Target: a Debye temperature of 537.7 K for CaF2 (fluorite), within 3.0 K. Setting: pressure. Method: PBEsol in Quantum ESPRESSO. Runs can be done only at 0, 4, 8 and 16 GPa, and at no other settings.

The search opens with a run at 0 GPa. The result is 505.1 K.
Run one used an extreme setting, and its value was too low. That leaves settings on one side only, and 4 GPa comes next, giving 524.9 K.
A linear estimate from the last two runs points to about 6.6 GPa. The closest setting we can use is 8 GPa, and it gives 539.4 K.
That falls within tolerance, which finishes the search in three runs.